### Selecting from crystals that contain nickel by mean nearest-neighbour distance

Here we search 10 crystals that contain nickel for a mean nearest-neighbour distance of 2.46 Å within 0.01 Å. We run LDA calculations in CP2K 2026.2, one candidate after the other.

We do know one thing in advance: the mean atomic mass of each candidate, listed below.

```
candidate   structure  mean atomic mass (u)
Ni2AgSi       Heusler                 63.34
Ni2Ge        P6_3/mmc                 63.34
ZnNi3      Cu3Au type                 60.36
NiP2             C2/c                 40.21
Sc6NiTe2        P-62m                 64.85
Ni4Te3Se         P4mm                 87.07
NiSb        NiAs type                 90.23
NiGe2        fluorite                 67.98
TiNiSi2        Pmn2_1                 40.68
CoNi3Si4           R3                 43.42
```

For crystals that contain nickel, earlier results give a useful rule: the mean atomic mass and the mean nearest-neighbour distance mostly rise together, so a higher mean atomic mass points to a larger mean nearest-neighbour distance. We let this guide the search. The search starts at CoNi3Si4, and the mean nearest-neighbour distance we obtain is 2.31 Å. We fell short, so next comes ZnNi3, whose mean atomic mass of 60.36 u is higher. Its result is 2.46 Å. This crystal meets the target of 2.46 Å within the tolerance, so it is the one we were looking for. The search took two runs.